Finding the biaxial strain in the (001) plane at which VCoSi (Amm2) reaches a chosen density

Calculations with PBEsol in VASP are used to find out which biaxial strain in the (001) plane brings the density of VCoSi (Amm2) to 6.569 g/cm³, to within 0.020 g/cm³. No settings other than -1.5, 0, +1.5 and +3 % can be used in the calculations.

The search starts at 0 %, where the result is 6.686 g/cm³. The current result is too high. From physics it is known that stretching a crystal usually lowers its density. Following this, the next run used +1.5 % and gave 6.555 g/cm³. This result is close enough to the target of 6.569 g/cm³, and the search stops after two runs.